**Adjusting biaxial strain in the (0001) plane to reach a target mean nearest-neighbour distance for ZrSnSe4 (P-3m1)**

Goal: a mean nearest-neighbour distance of 2.684 Å for ZrSnSe4 (P-3m1), within 0.002 Å, by adjusting the biaxial strain in the (0001) plane. All runs use PBE+D3(BJ) in GPAW. Calculations can be run at -2, -1, 0, +1 and +2 %, but not at values in between or beyond these.

The run at 0 % comes first and gives 2.702 Å.

The value so far is too high. Since stretching a crystal usually moves its atoms apart, I moved to −2 %, which gave 2.685 Å.

With that, the target is met and no further runs are needed.